The question here is at which biaxial strain in the (010) plane the in-plane stress of BaSrTi2O6 (Cm) reaches −4.78 GPa, within 0.40 GPa. Calculations with MACE-MPA-0 in MACE are used to answer it. Within this work, runs are possible at -1.6, -0.8, +0.8 and +1.6 % and at no other settings.

At −0.8 %, the first run yields −2.14 GPa.

It is known that more stretching needs more tensile stress. With the present value too high, the next run therefore uses −1.6 %, which yields −4.54 GPa.

With this value inside the tolerance, the search is complete after two runs.